This search varies the share of Ge replaced by Zr for Si3Ge3N8 (R-3m) until its shear modulus comes within 7 GPa of 197 GPa. Each run uses PET-OMat-S in UPET 0.3.1. Runs are possible only at 0, 33.3, 66.7 and 100 %.

We start at 33.3 % and get 162 GPa. The result falls short of the target. With one run the direction is unknown, so the next run uses 100 %, which gives 59 GPa. A linear estimate places the target at about 11 %. Since 0 % is the nearest available setting, the next run uses it and gives 200 GPa. This lies within the tolerance, so the search ends after three runs.

All runs described above appear here in the order of their execution.

```
share replaced (%),shear modulus (GPa)
33.3,162
100,59
0,200
```